Finding the biaxial strain in the (0001) plane that gives In4TeSeS2 (P3m1) a target volume per atom

I wanted to find the biaxial strain in the (0001) plane at which In4TeSeS2 (P3m1) has a volume per atom of 29.403 Å³, give or take 0.030 Å³, and used PET-MAD-S 1.6+D3(BJ) in UPET to get there. For this I'm restricted to runs at 0, +0.5, +1 and +1.5 %.

My first run was at 0 %, which gives 29.218 Å³. At this point the value is too low. Since stretching a crystal usually gives it more volume, I moved to +1 %, which gave 29.589 Å³.

A linear estimate from the last two runs gives roughly +0.50 %, so the next run was at +0.5 %, the closest I can do, with 29.404 Å³. Since this is within the tolerance, I ended the search here.